**PbTe (rock salt): finding the pressure that gives the wanted density**

Here the goal is a density of 8.22 g/cm³ for PbTe (rock salt), within 0.02 g/cm³, and the setting to vary is pressure. All runs use PBE in CP2K. As for the grid, it covers 0, 0.5, 1 and 2 GPa and nothing in between, since no other settings could be run.

Starting at 0 GPa, the result is 7.85 g/cm³. Here the physics helps: pressure raises the density. With the current value too low, the search moves to 1 GPa, giving 8.05 g/cm³. Based on a straight line through the previous two runs, about 1.85 GPa should do it. Running at 2 GPa, the nearest option, gives 8.22 g/cm³. At 2 GPa, with 8.22 g/cm³, the target of 8.22 g/cm³ is met. In total it took three runs.